Finding the share of Te replaced by Se at which PdTe2 (CdI2 type) reaches a wanted volume per atom

At which share of Te replaced by Se does the volume per atom of PdTe2 (CdI2 type) reach 21.680 Å³, within 0.100 Å³? We answer this with PET-OMAD-S calculations in UPET. Runs can be performed at 0, 37.5, 50, 87.5 and 100 %, but not at any intermediate setting.

Starting at 100 %, we obtain 19.027 Å³. A value that is too low at an end setting leaves only one direction open. Moving that way, we try 87.5 % next and find 19.680 Å³. A linear estimate from the last two results points to about 49 %, so we run at 50 % and obtain 21.302 Å³. Drawing a straight line through the latest two points puts the target near 41 %. At 37.5 %, the closest setting, the result is 21.968 Å³. The search ends without a match. Results for 37.5 % and 50 %, two adjacent settings, enclose 21.680 Å³ but both miss the tolerance. We report 37.5 %, at 21.968 Å³, as the closest, and estimate from a straight line that the target would be reached at about 43 %.

All the runs described above appear in the following table, in the order in which they were made.

| share replaced (%) | volume per atom (Å³) |
|---|---|
| 100 | 19.027 |
| 87.5 | 19.680 |
| 50 | 21.302 |
| 37.5 | 21.968 |